### Solution: choosing the thickness of a hydrogen-capped film with (10-10) faces that gives Si (P6_3/mmc) its wanted ionisation energy

Sought is the thickness of a hydrogen-capped film with (10-10) faces that brings the ionisation energy of Si (P6_3/mmc) to 4.396 eV, to within 0.010 eV, as calculated with BLYP in VASP. The crystal structures were relaxed beforehand with another method, PBEsol. Runs can be done only at 6.6, 10, 13.3 and 16.6 Å.

To begin, 6.6 Å is tried, giving 4.565 eV. At the outermost setting the value was already too high. The remaining settings therefore all lie on one side, and 10 Å comes next, giving 4.453 eV. The value moved toward the target without reaching it. Going further, to 13.3 Å, gives 4.392 eV. This is within the tolerance, so the search ends here.

Listed below, in order of execution, are the runs described so far.

| thickness (Å) | ionisation energy (eV) |
|---|---|
| 6.6 | 4.565 |
| 10 | 4.453 |
| 13.3 | 4.392 |